Biaxial strain in the (0001) plane as a means of setting the minimum direct gap of Li2TaNbO6 (R-3)

The aim is to find the biaxial strain in the (0001) plane at which Li2TaNbO6 (R-3) has a minimum direct gap of 2.933 eV, to within 0.009 eV. Calculations were carried out with PBE in ABINIT 10.8.3. Calculations are available only at 0, +1.2, +2.4 and +3.6 %.

Starting at 0 %, the calculation returns 2.985 eV. With the first run at the outermost setting and its value too high, only settings on the opposite side are left to consider. The next run, at +2.4 %, gives 2.876 eV. According to a straight line through the last two values, the target should be met at roughly +1.1 %. The run at +1.2 %, the nearest setting available, gives 2.929 eV. The result is within the tolerance, so no further runs are needed. The search required three runs in total.